### Ionisation energy across films that contain selenium and the search for a target value

Using PBEsol in GPAW, the ionisation energy of 12 films that contain selenium is calculated one at a time until one comes to 5.9 eV, within 0.1 eV. We already have the mean nearest-neighbour distance of each candidate from earlier calculations. I have listed them here:

| candidate | crystal structure | film | mean nearest-neighbour distance (Å) |
|---|---|---|---|
| Ca2TeSe(11-20) | R3m | 9.5 Å | 2.816 |
| BiSbTe2Se(010) | Cm | 8.5 Å | 2.760 |
| Nb2SeCO2(100) | P2_1 | 16.3 Å | 2.031 |
| Cd2HgSeS2(11-20) | P3m1 | 6.3 Å | 2.497 |
| ZnCdSe2(010) | Cm | 6.2 Å | 2.451 |
| MgGeSe3(11-20) | R3c | 6.6 Å | 2.379 |
| Cd2TeSe(110) | – | 9 Å, Te at the surface | 2.627 |
| GeSe2(110) | I-42d | 12.2 Å | 2.326 |
| TlAgSe2(11-20) | R3m | 8.7 Å | 2.570 |
| RbLiSe(100) | P4/nmm | 6.8 Å | 2.804 |
| Zn5Te4Se(100) | Imm2 | 4.2 Å | 2.484 |
| CdPb2SeS2(10-10) | P-3m1 | 3.6 Å | 2.590 |

In earlier results for films that contain selenium, the ones with a larger mean nearest-neighbour distance were mostly the ones whose ionisation energy was lower, and that guided the order of the search.

1. I started with CdPb2SeS2(10-10), which gave 4.5 eV.
2. The result lies below the target. The next candidate was Nb2SeCO2(100), with a smaller mean nearest-neighbour distance of 2.031 Å, and it gave 6.6 eV.
3. The value is too high, so the next choice was MgGeSe3(11-20), whose mean nearest-neighbour distance is larger at 2.379 Å. It came out at 5.9 eV.

Since that is close enough to 5.9 eV, this crystal is the one the search was meant to find, and the search ends after three runs.